# Which of the crystals that contain arsenic has the estimated Vickers hardness we want?

Among 11 crystals that contain arsenic, the aim is one with an estimated Vickers hardness of 5.60 GPa, give or take 0.30 GPa. The estimated Vickers hardness is calculated with PET-MAD-S 1.6 in UPET 0.3.1 for one candidate after another. As a starting point, here is the bulk modulus of each candidate from earlier calculations.

| candidate | bulk modulus (GPa) |
|---|---|
| InBSbAs (Pm) | 69.62 |
| Al5InSb2As4 (Pm) | 58.97 |
| Al4Sb2AsP (Pm) | 60.32 |
| AlGa2As2P (P1) | 70.05 |
| AlB3As2P2 (R3m) | 115.92 |
| Al2GaAsN2 (Cm) | 141.93 |
| AlGa4InAs6 (C222) | 62.46 |
| Al3Sb2As (Imm2) | 55.40 |
| Al3InSb2As2 (Pmm2) | 55.77 |
| In4SbAs3 (P-43m) | 51.61 |
| Ga2In4Sb3As3 (C2) | 50.10 |

Earlier results for crystals that contain arsenic show that those with a higher bulk modulus mostly have a higher estimated Vickers hardness as well, which helps guide the choice.

1. To begin, Al4Sb2AsP is calculated. Its estimated Vickers hardness is 5.28 GPa.
2. To bring the value up, a crystal with a higher bulk modulus is chosen: AlGa4InAs6, at 62.46 GPa. It gives 5.63 GPa.

This is the crystal the search was looking for, found after two runs.